Using PBEsol in Quantum ESPRESSO, we looked for the share of Sc replaced by Pb at which the bulk modulus of ScSe (rock salt) comes to 53 GPa, allowing a deviation of 2 GPa. Calculations are available only at 0, 25, 75 and 100 %, so the answer is limited to these settings.

We started at 0 %, which gives 92 GPa. With the first run at an extreme setting giving too high a value, there was only one way to go, and 25 % was run next, giving 78 GPa. A straight line through the last two runs reaches the target at about 70 %. The nearest available setting is 75 %, which gives 59 GPa. A linear estimate from the last two runs points to about 91 %. We used 100 %, as near to this as possible, and found 54 GPa. With 54 GPa at 100 %, the target of 53 GPa is met, and the search ends after four runs.